## Target volume per atom for Al3Ga2P5 (I-4m2): scan of pressure

The volume per atom of Al3Ga2P5 (I-4m2) is to reach 19.9 Å³ within 0.1 Å³. The pressure needed is found by calculations with PBE in Quantum ESPRESSO. The available settings are limited to 0, 1.5, 3, 4.5 and 6 GPa.

At 0 GPa the value is 20.9 Å³. The result is too high, and pressure lowers the volume per atom. The search therefore continues with 1.5 GPa, giving 20.5 Å³. Still short of the target after a step the right way. At 3 GPa, further on, the result is 20.2 Å³. A straight line through the last two results points to about 4.5 GPa. The nearest setting, 4.5 GPa, gives 19.9 Å³. That matches 19.9 Å³ within tolerance, and the search stops here, after four runs.

Below are all runs, in the order they were made.

```
pressure (GPa)	volume per atom (Å³)
0	20.9
1.5	20.5
3	20.2
4.5	19.9
```